At which biaxial strain in the (001) plane does the in-plane stress of Si7Ge5 (Cm) come to 1.3 GPa, within 0.1 GPa? We answered this with MACE-MPA-0 calculations in MACE. Only -1, -0.5, +0.5 and +1 % are available as settings for the runs.

The run at −0.5 % gives −0.6 GPa.

It is known that more stretching needs more tensile stress. The result so far was too low, so the next setting was +1 %. This gave 1.3 GPa. This is within the tolerance, and the search ends.